### Candidates from crystals of space group P4/mmm that contain platinum for a required maximum atomic spin moment

Which of 10 crystals of space group P4/mmm that contain platinum has a maximum atomic spin moment of 3.87 μB, within 0.05 μB? The maximum atomic spin moment is calculated with PBEsol in SIESTA 5.4.2, one candidate at a time. All crystal structures had first been relaxed with PBE.

The candidates and their densities of states near the Fermi level, known from earlier runs:

```
candidate   DOS within 0.2 eV of the Fermi level (states/eV per atom)
CoPt                                                            1.193
FeNiPt2                                                         0.797
Fe2Co2NiPt                                                      0.908
FeCoNi5Pt                                                       1.183
Fe5Co3Pt2                                                       0.730
Fe3Pd2Pt                                                        0.678
Mn5Pt2Re                                                        0.813
Fe4Co3Pt                                                        0.886
NiPt                                                            1.535
Mn5Co3Pt2                                                       0.845
```

For crystals of space group P4/mmm that contain platinum, a higher density of states near the Fermi level has mostly gone with a smaller maximum atomic spin moment in earlier results. This guides the choice here.

1. Began with FeCoNi5Pt and got 2.83 μB.
2. Since the last result is too low, tried Mn5Co3Pt2 (a lower density of states near the Fermi level, 0.845 states/eV per atom) and got 3.88 μB.

This crystal meets the target of 3.87 μB. Search ended after two runs.